### Looking through crystals that contain magnesium for a target bulk modulus

Finding which of the 11 crystals that contain magnesium has a bulk modulus of 68.9 GPa, within 4.0 GPa, meant calculating the candidates one after the other, which I did with PET-OMat-S in UPET 0.3.1. For each candidate, the mean nearest-neighbour distance is known from earlier calculations. Here they are:

```
candidate    structure  mean nearest-neighbour distance (Å)
MgScGaSnN4          Pm                                2.036
MgNi3C           Pm-3m                                2.062
Mg2VAlO6            Cc                                1.814
Mg2Cd2TeSe3         Cm                                2.650
Mg2SiGeP4          I-4                                2.349
MgCd3SeS3          R3m                                2.547
Mg7ZnTe2Se6       Amm2                                2.603
MgCd4Te4Se         R3m                                2.799
Mg3Cd3Te5Se         Cm                                2.768
Mg3Zn3SeS5        P3m1                                2.396
MgZn3Se4          P3m1                                2.495
```

The choice was guided by earlier results for crystals that contain magnesium, where those with a larger mean nearest-neighbour distance mostly have a lower bulk modulus.

1. My first choice was MgZn3Se4, and its bulk modulus turned out to be 52.2 GPa.
2. This was too low, which called for a smaller mean nearest-neighbour distance. I chose Mg3Zn3SeS5 at 2.396 Å, and the result was 58.5 GPa.
3. From a straight line through the last two results I estimated a mean nearest-neighbour distance of about 2.233 Å, and Mg2SiGeP4, at 2.349 Å, was the closest one still untried. Its result was 66.7 GPa.

That makes this crystal the one being looked for, and the search stops here.